Calculations with PBEsol in the unnamed code, one candidate at a time, are to find which of 12 crystals of space group I4/mmm has a maximum zone-centre phonon frequency without LO shift of 178.3 cm⁻¹ within 10.0 cm⁻¹.

The table below lists the volume per atom of every candidate, taken from earlier calculations.

\begin{tabular}{lr}
\hline
candidate & volume per atom (Å³) \\
\hline
Pb4Bi2O & 28.54 \\
ThPd2Si2 & 17.44 \\
Fe2PdPt5 & 14.29 \\
InAg4Sn2Sb & 22.83 \\
BaPd2As2 & 20.59 \\
W3Si4 & 13.67 \\
Ta3Cu2 & 15.31 \\
HgSn2Te2Se & 28.32 \\
ZrTiGe & 17.81 \\
AgAuSn & 19.72 \\
Li2BC2 & 9.48 \\
LiAu8 & 16.53 \\
\hline
\end{tabular}

Since earlier results for crystals of space group I4/mmm mostly pair a larger volume per atom with a lower maximum zone-centre phonon frequency without LO shift, the search is steered accordingly.

The search starts with W3Si4, which gives 438.8 cm⁻¹. Since the result is too high, ThPd2Si2 is taken next, with its larger volume per atom of 17.44 Å³. It gives 422.1 cm⁻¹. Too high. Moving to a larger volume per atom, the next candidate is BaPd2As2 (20.59 Å³), which gives 181.9 cm⁻¹. This crystal matches the target, and the search ends here.